A target Young's modulus among crystals that contain nitrogen

Among 13 crystals that contain nitrogen, one with a Young's modulus of 351 GPa, within 10 GPa, is wanted. Calculations with PET-OMAD-S in UPET 0.3.1 treat one candidate at a time.

For each candidate, the volume per atom is already known from previous calculations. The table below shows these values.

| candidate | structure | volume per atom (Å³) |
|---|---|---|
| Sc2AsN | Cm | 18.924 |
| Ta2Zn3CdN6 | C2 | 11.910 |
| Y2ScGaN4 | R3m | 12.239 |
| AlInB2N4 | R3m | 9.229 |
| Sc5GaN6 | P-6m2 | 12.805 |
| Zr2HfCN2 | I4/mmm | 11.946 |
| ZnIn2SnN4 | Pm | 14.522 |
| Al2Ga4P3N3 | P3m1 | 15.093 |
| Ga4As3N | P-43m | 19.398 |
| Lu3ZrN4 | Pm-3m | 12.359 |
| NbN | I4_1md | 10.681 |
| TiSnN2 | R-3m | 12.059 |
| Hf3CN2 | P6_322 | 11.680 |

Among crystals that contain nitrogen, a larger volume per atom has in earlier results mostly gone together with a lower Young's modulus. The search draws on this tendency.

The first candidate is NbN. Its Young's modulus comes out as 457 GPa. The result exceeds the target. We therefore turn to Sc5GaN6, whose volume per atom of 12.805 Å³ is larger. Its value is 193 GPa. Through the two latest results we draw a straight line, which meets the target near a volume per atom of 11.534 Å³. We take Hf3CN2, with 11.680 Å³, and obtain 356 GPa. This value is close enough to the target of 351 GPa. The search among the crystals ends here.